# Which of the crystals that contain phosphorus comes closest to a target volume per atom

Among 9 crystals that contain phosphorus, which one reaches a volume per atom of 28.252 Å³, within 0.600 Å³? Candidates are calculated one by one with PBEsol in SIESTA.

For all candidates, the mean atomic mass is known beforehand:

| candidate | structure | mean atomic mass (u) |
|---|---|---|
| In3As2P | P3m1 | 87.5 |
| AlB2As2P | P3m1 | 38.2 |
| In6P5N | C222 | 71.5 |
| Pb5P | R32 | 177.8 |
| Au3Bi2PS6 | P-3m1 | 102.7 |
| Ba2PCl | R-3m | 85.3 |
| BiPO4 | Cmmm | 50.7 |
| CdSiP2 | I-42d | 50.6 |
| VMnAsP | P3m1 | 52.9 |

For crystals that contain phosphorus, earlier results suggest that a higher mean atomic mass usually comes with a larger volume per atom, so the choice follows that trend.

I began with In6P5N and got a volume per atom of 23.840 Å³. Too low. Moving to a higher mean atomic mass, the next candidate is Au3Bi2PS6 at 102.7 u, giving 19.706 Å³. Here Au3Bi2PS6 breaks the rule of thumb, moving away from the target, so more than mean atomic mass matters. With the last result too low, Pb5P follows (mean atomic mass 177.8 u, which is higher), and it gives 27.905 Å³. It falls within the tolerance, so the crystal has been found.